Dependence of the band gap of BaClF (P4/nmm) on biaxial strain in the (001) plane

Calculations with PBE in CP2K 2026.2 are used to find the biaxial strain in the (001) plane at which BaClF (P4/nmm) has a band gap of 5.500 eV, within 0.006 eV. The crystal structures had been relaxed beforehand with PBEsol. Runs are restricted to 0, +0.75, +1.5 and +2.25 %.

A value of 5.384 eV results from the initial run at 0 %. The first run was made at one end of the available settings, and its value was too low. Only settings on one side remain, so +1.5 % was run next. It gave 5.459 eV. A linear estimate from the last two runs places the target at about +2.32 %. The run is made at +2.25 %, the nearest available setting, and gives 5.498 eV. This lies within the tolerance of the target, and the search is stopped here.